The question addressed here is which of 12 crystals of space group Pmm2 that contain tungsten has a density of 21.14 g/cm³, within 0.40 g/cm³. The density is calculated for one candidate at a time with PBEsol in VASP. The mean atomic mass of each candidate is already known and is listed in the following table.

```
candidate   mean atomic mass (u)
Nb2WMoAs4                   95.7
TiIr4RuW2                  160.7
ZrTiW2N4                    70.3
WMoSn2S8                    64.5
PtIrW2                     188.7
Cr2WMoN4                    55.0
CoPtW2                     155.4
NbW3Si4                     94.6
TaNbW2C2N2                  86.7
Hf2WMoSi4                   93.6
AgPtW2                     167.7
WMoN2                       77.0
```

The choice of candidates rests on earlier findings for crystals of space group Pmm2 that contain tungsten, according to which their mean atomic masses and densities mostly increase together.

The initial candidate, TiIr4RuW2, gives a value of 18.48 g/cm³.

As the result is too low, PtIrW2 is chosen next, its mean atomic mass of 188.7 u being higher. It produces 21.06 g/cm³.

The value lies within the tolerance of the target, and the crystal sought has been identified after two runs.